Among 11 crystals that contain magnesium, we look for one whose transverse speed of sound comes to 2.4 km/s, allowing 0.1 km/s. The transverse speed of sound is obtained with MACE-MPA-0+D3(BJ) in MACE 0.3.16, candidate by candidate.

For every candidate the mean nearest-neighbour distance is already known from earlier calculations. The table below collects these values.

\begin{tabular}{lr}
\hline
candidate & mean nearest-neighbour distance (Å) \\
\hline
Mg4TiSiO8 (F-43m) & 1.8421 \\
MgSc2SiO6 (P-6m2) & 1.8758 \\
Mg3Zn2CdTe6 (P3m1) & 2.7252 \\
MgZnSi2O6 (R3) & 1.8184 \\
MgZn2CdO4 (Amm2) & 2.0003 \\
MgZnCdO3 (Cmc2\_1) & 2.0144 \\
MgZnCd2Te4 (Cm) & 2.7378 \\
MgZnSiO4 (I2\_12\_12\_1) & 1.7423 \\
Mg2SO4 (P2/c) & 1.6506 \\
Mg2SnSe3 (Immm) & 2.7303 \\
Mg3ZnSi2Sn2O12 (R3) & 1.8892 \\
\hline
\end{tabular}

Earlier results for crystals that contain magnesium show that those with a larger mean nearest-neighbour distance mostly have a lower transverse speed of sound. This trend guides the choice of candidates.

1. The search starts with MgZnSi2O6. Its transverse speed of sound is 4.7 km/s.
2. Since the value exceeds the target, the search moves to Mg3Zn2CdTe6, whose mean nearest-neighbour distance of 2.7252 Å is larger. Its result is 1.7 km/s.
3. Below the target as it is, this result calls for a crystal with a smaller mean nearest-neighbour distance. The choice falls on MgZnCdO3, with 2.0144 Å, which gives 2.4 km/s.

Since this falls within the tolerance, the search is complete and this crystal is the answer.